Band gap of Li3Sb (Fm-3m) as a function of share of Sb replaced by Bi

At which share of Sb replaced by Bi does the band gap of Li3Sb (Fm-3m) reach 0.58 eV, within 0.02 eV? PBEsol calculations in GPAW are used to find out. Only 0, 33.3, 66.7 and 100 % can be used as settings for the runs.

At 66.7 %, the first calculation yields 0.49 eV. With the value too low and only one point so far, the next calculation is placed at 100 %, which yields 0.40 eV. A straight line through the two latest results crosses the target at roughly 33 %. With 33.3 % as the nearest available setting, the run gives 0.59 eV. With the result this close to 0.58 eV, within the tolerance, no further runs are needed. The search took three runs.